**Searching crystals that contain titanium for a target maximum lasting d-shell moment**

The target is a maximum lasting d-shell moment of 0.210 μB, within 0.030 μB. There are 11 crystals that contain titanium to choose from. Candidates are calculated one by one, using PBEsol+DMFT in w2dynamics 1.1.5 on the bands of Quantum ESPRESSO 7.5. The geometries were not relaxed in this step. They had been relaxed with PBEsol before. DMFT describes the paramagnet at 600 K. Earlier calculations give the maximum instantaneous d-shell moment of each candidate. The table lists them.

| candidate | max. instantaneous moment of a d shell (μB) |
|---|---|
| TiFe3 (Cu3Au type) | 1.955 |
| TiTaWC3 (Imm2) | 1.508 |
| BaTiS3 (P4mm) | 1.471 |
| TiMnCo4Sn2 (P4/nmm) | 3.703 |
| TiVO4 (P-42_1m) | 1.555 |
| BaTiGaIr (F-43m) | 1.694 |
| TiGe (P2_13) | 1.642 |
| Ti3NiS6 (R-3) | 1.508 |
| TiPd (P2_1/m) | 1.674 |
| Ti2N (rutile) | 1.562 |
| Zr2HfTiN2 (Amm2) | 1.503 |

The choice is guided by earlier results. In crystals that contain titanium, the maximum instantaneous d-shell moment and the maximum lasting d-shell moment mostly rise together. A larger maximum instantaneous d-shell moment points to a larger maximum lasting d-shell moment.

The first candidate is BaTiS3. Its maximum lasting d-shell moment comes out at 0.000 μB.

This lies below the target. A larger maximum instantaneous d-shell moment should help. TiGe is taken next, with a maximum instantaneous d-shell moment of 1.642 μB. The result is 0.196 μB.

This crystal meets the target of 0.210 μB. The search is complete.